## A search among crystals of space group P4/nmm for a target c-axis phonon-limited resistivity at 300 K

This section searches 8 crystals of space group P4/nmm for one whose c-axis phonon-limited resistivity at 300 K equals 18.23 μΩ cm, allowing a deviation of 0.30 μΩ cm. Each candidate is calculated separately in the unnamed plane-wave code with r2SCAN.

Values of the Drude plasma energy, obtained in earlier calculations, are available for all candidates and are given below.

```
candidate	Drude plasma energy (eV)
IrRu	9.648
RhRu	9.076
NiPdGe	3.401
ZrAg	4.494
NiRu	7.094
PdRu	7.263
PtRu	7.638
TaSiSb	2.473
```

The choice of candidates draws on earlier results for crystals of space group P4/nmm, which indicate that a higher Drude plasma energy mostly goes together with a lower c-axis phonon-limited resistivity at 300 K.

1. The calculation for IrRu, taken first, gives 9.22 μΩ cm.
2. Since the result falls short of the target, the next candidate is chosen with a lower Drude plasma energy. This is PdRu, with a Drude plasma energy of 7.263 eV, and its calculation yields 18.05 μΩ cm.

The deviation from the target lies within the tolerance. This crystal is accordingly the one sought, found after two runs.